## Working out the strain along [010] under uniaxial stress needed for a given uniaxial stress in Pt8SeS7 (P1)

We used the chgnet package with CHGNet 0.3.0 to work out which strain along [010] under uniaxial stress gave Pt8SeS7 (P1) a uniaxial stress of -0.36 GPa, allowing 0.07 GPa either way. Only the settings -1.6, -0.8, +0.8 and +1.6 % are admissible for the calculations.

We opened with a run at +1.6 %. It returned 0.71 GPa.

Since more stretching needs more tensile stress, and our value was too high, we went to -0.8 % next. It came out at -0.35 GPa.

This was close enough to -0.36 GPa, so no further runs were needed.